The question addressed here is at which biaxial strain in the (0001) plane the mean nearest-neighbour distance of BN (P6_3/mmc) comes to 1.383 Å, allowing a deviation of 0.003 Å. Calculations with PBE+rVV10L, run in VASP 6.6.1, are used to answer it. The settings available for runs are -4.5, -3, -1.5 and 0 %, and each run uses exactly one of them.

A first calculation at 0 % returns 1.450 Å.

The value so far was too high, and since stretching a crystal usually moves its atoms apart, the search moved to −3 %, which gave 1.407 Å.

Drawing a straight line through the two most recent results puts the target at about −4.7 %. The closest setting that can be used is −4.5 %, which gives 1.385 Å.

That result lies close enough to the target of 1.383 Å, and no further runs were needed.